Our task is to find, among 12 crystals that contain barium, a crystal with a band gap of 0.582 eV, within 0.100 eV. Each candidate gets its own WC calculation in Elk 10.4.9. We take the crystal structures as relaxed beforehand with PBEsol, and compute everything here on top of them.

Here is the mean atomic mass for all the candidates, known before we begin:

| candidate | structure | mean atomic mass (u) |
|---|---|---|
| BaTaO3 | cubic perovskite | 73.26 |
| BaO | rock salt | 76.66 |
| Ba2TiSnO6 | Fm-3m | 53.72 |
| Ba2NCl | R-3m | 81.03 |
| BaGa2 | P6/mmm | 92.26 |
| BaTi2Sb2S | P4/mmm | 84.77 |
| BaTiO3 | Amm2 | 46.64 |
| BaTiO3 | cubic perovskite | 46.64 |
| Ba2SbCl | R-3m | 107.97 |
| BaPbO2 | R-3m | 94.13 |
| BaSrF4 | P4/nmm | 50.16 |
| BaZr2SnO6 | Amm2 | 53.45 |

Earlier results for crystals that contain barium show that those with a higher mean atomic mass mostly have a smaller band gap. We use that to pick which candidate to try.

We start with BaZr2SnO6, and its band gap comes out at 3.093 eV.

Too high. We move to a higher mean atomic mass and take Ba2NCl, whose mean atomic mass is 81.03 u. It gives 0.896 eV.

The linear estimate from our last two results points to a mean atomic mass of about 84.97 u. We take BaTi2Sb2S, nearest at 84.77 u, and get 0.000 eV.

We stop the search at this point. Every result so far, read together with the search rule, points to a mean atomic mass from 81.03 u to 84.77 u. None of the remaining candidates sits in that interval. Of everything we computed, Ba2NCl comes closest with 0.896 eV.